The question was which of 11 crystals that contain silicon has a Debye temperature of 340.38 K, to within 20.00 K. I calculated the Debye temperature for one candidate at a time with SevenNet-l3i5 in SevenNet.

The mean atomic mass of every candidate is already known and is listed below.

```
candidate            mean atomic mass (u)
Cr3Si (Fm-3m)                       46.02
TiSi4C5 (R3m)                       22.03
ZrTa3Si8 (Amm2)                     71.56
TiSiO4 (Cmmm)                       23.32
SiSn (NiAs type)                    73.40
Hf3CoNiSi3 (Cmc2_1)                 92.17
ZrTaSiC (R3m)                       78.07
ZnSiN2 (P3m1)                       30.37
TiSiO4 (I4_1md)                     23.32
ZrSiO4 (Cmmm)                       30.55
TiNbSiC (R3m)                       45.22
```

Earlier results for crystals that contain silicon show that those with a higher mean atomic mass mostly have a lower Debye temperature, and I used that to guide the choice.

First up was Cr3Si, at 430.01 K. Since the result is above the target, I picked ZrTa3Si8, whose mean atomic mass is higher, at 71.56 u. It came out at 372.63 K. Fitting a straight line to the last two results gives a mean atomic mass of 85.91 u or so for the target. Among the rest, Hf3CoNiSi3 is closest at 92.17 u, and its value came to 351.54 K. So this is the crystal in question, and the search ended after three runs.